This search covers 10 crystals of space group R3. The goal is a band gap of 3.80 eV, within 0.20 eV. Each candidate is calculated in turn with LDA in VASP. The structures used here come from an earlier relaxation with PBEsol.

Each candidate has a known mean atomic mass. These values are listed here.

| candidate | mean atomic mass (u) |
|---|---|
| Si6GeC5 | 25 |
| Sc3AlO6 | 26 |
| AlGa2InSe6 | 76 |
| Na2TaNbO6 | 42 |
| AlGaO3 | 29 |
| AlGa2InS6 | 47 |
| Cd2GeSnO6 | 51 |
| AlGa2InO6 | 38 |
| ScRuBi2O6 | 66 |
| LuAlIn2O6 | 53 |

Candidates are chosen with one trend in mind. In earlier results for crystals of space group R3, those with a higher mean atomic mass mostly show a smaller band gap.

The first crystal tried is Na2TaNbO6, with a band gap of 2.53 eV. The result is below the target. The next candidate should have a lower mean atomic mass. That is AlGaO3, at 29 u, which gives 3.93 eV. This crystal is the one that was searched for.